Calculations with PBEsol in the unnamed code are used to find which of 12 crystals that contain hafnium reaches a phonon-limited resistivity at 300 K of 14 μΩ cm, within 1 μΩ cm. We go through the candidates one by one.

Before we begin, it helps to see what is known. Earlier calculations give the following Fermi velocities for the candidates.

| candidate | structure | mean Fermi velocity (×10⁵ m/s) |
|---|---|---|
| HfTiSi2 | P4/mmm | 3.3 |
| HfCd3 | I4/mmm | 4.5 |
| Hf2GaC | R-3m | 6.1 |
| ZrHfCO | P3m1 | 4.2 |
| HfNbC2 | R-3m | 6.5 |
| HfTiB2 | P4/mmm | 6.2 |
| HfC | rock salt | 6.0 |
| HfTiC2 | R-3m | 5.7 |
| HfVB2 | P4/mmm | 6.2 |
| ZrHfB2 | P4/mmm | 6.6 |
| HfTiGe2 | P4/mmm | 3.5 |
| LaHfN2 | R-3m | 7.2 |

Among crystals that contain hafnium, a higher Fermi velocity has mostly gone with a lower phonon-limited resistivity at 300 K in earlier results. This helps us decide which candidate to try. The first candidate is ZrHfB2, which gives 10 μΩ cm. The result falls short of the target. So we look for a lower Fermi velocity and take HfTiB2, with 6.2 ×10⁵ m/s. Its result is 10 μΩ cm. We are below the target, so the next crystal should have a lower Fermi velocity. HfC fits, with 6.0 ×10⁵ m/s, and gives 13 μΩ cm. That value is near enough to the target, and we stop here with this crystal.